Question: at which biaxial strain in the (110) plane does the volume per atom of AlBN2 (P-4m2) reach 8.38 Å³, within 0.01 Å³? I answer it with PBE calculations in Quantum ESPRESSO. I can only run the calculations at -1, 0, +1 and +2 %.

Starting point: 0 %, giving 8.20 Å³. The last result is too low, and stretching a crystal usually gives it more volume. I therefore chose +2 % as the next setting. Result: 8.38 Å³. That is within the tolerance, so I stop here after two runs.